**Search among crystals of space group P3m1 for a chosen effective hole mass**

This entry searches 9 crystals of space group P3m1 for an effective hole mass of 0.972 mₑ, within 0.030 mₑ. Each candidate is calculated in turn with rSCAN in GPAW 26.7.0. Below is the band gap for every candidate. These values were calculated earlier.

```
candidate  band gap (eV)
Al2CS              2.045
MgZnO2             2.132
YAlAs2             1.286
Ga3AsP2            1.627
AlGa3P4            1.771
YAl2GaN4           2.660
ZnCdTe2            1.214
Ga5InAs6           0.443
MgZn2S3            2.902
```

Earlier results for crystals of space group P3m1 show that a larger band gap mostly goes with a larger effective hole mass. This guides the choice of candidates.

The first candidate is Ga5InAs6. Its effective hole mass comes out at 0.125 mₑ. Below the target. The search turns to MgZnO2, whose band gap is 2.132 eV, a larger value. Its result is 0.961 mₑ. This crystal is the match. The search took two runs.